# Among crystals that contain scandium, one crystal with the wanted density

Among 10 crystals that contain scandium, a crystal is sought whose density is 9.41 g/cm³, within 0.20 g/cm³. Each candidate is calculated in turn with MACE-MPA-0, using MACE. For all candidates the mean atomic mass is known in advance, as listed here.

```
candidate            mean atomic mass (u)
LaScO3 (R3c)                         46.4
CaLaScO4 (I4mm)                      41.1
LiScAg2Cl6 (Fm-3m)                   48.0
ScInCdO4 (Imma)                      48.0
Sc3Al3Ga2B4N12 (P3)                  23.6
ScInCu2S4 (I-4)                      51.9
ScVIr6B (F-43m)                     140.0
Na2ScInO4 (P-3m1)                    33.7
ScGaIn2Te6 (P-6m2)                  111.0
Sc2BN3 (P-3m1)                       23.8
```

Within crystals that contain scandium, earlier data show that crystals with a higher mean atomic mass mostly also have a higher density. This is used to direct the search.

The first candidate is Sc3Al3Ga2B4N12, whose density comes out as 3.96 g/cm³. As the value is below the target, ScInCu2S4 is tried next, having a higher mean atomic mass (51.9 u). It yields 3.98 g/cm³. This is too low, so a crystal with a higher mean atomic mass is taken next: ScGaIn2Te6, whose mean atomic mass is 111.0 u. It gives 5.48 g/cm³. Since the result is too low, ScVIr6B is chosen next for its higher mean atomic mass of 140.0 u. The result is 16.59 g/cm³. The search ends here without a match. On the results so far and the rule guiding the search, the sought crystal should have a mean atomic mass between 111.0 u and 140.0 u, but none of the untried candidates falls in that range. The nearest result was that of ScGaIn2Te6, at 5.48 g/cm³.